Task: find the pressure that gives ZnO (P4_2/mnm) a band gap of 1.216 eV, within 0.004 eV. The answer comes from r2SCAN calculations done in VASP. Relaxation of the structures was done earlier, using PBEsol. A run can be set up at 0, 1.5, 3, 4.5 and 6 GPa, but not at any other setting.

A first run at 0 GPa gives 1.193 eV. The first run used a setting at one end of the range, and its result was too low. Only settings on one side of it remain. The next run uses 1.5 GPa and gives 1.214 eV. That meets the target within the tolerance, so the search finishes with two runs.